**Finding the biaxial strain in the (001) plane that gives ZrTiO4 (I-4m2) a target band gap**

This page tracks a search for the biaxial strain in the (001) plane that brings the band gap of ZrTiO4 (I-4m2) to 2.16 eV within 0.01 eV, with each run done in SIESTA at the PBE level. Runs are only possible at the following settings: -3, -2, -1 and 0 %.

The search begins at −1 %, where the value is 2.25 eV.
That is above the target. To see which way the value moves, we also ran at 0 % and obtained 2.16 eV.
That meets the target: at 0 % the value is 2.16 eV, after two runs in total.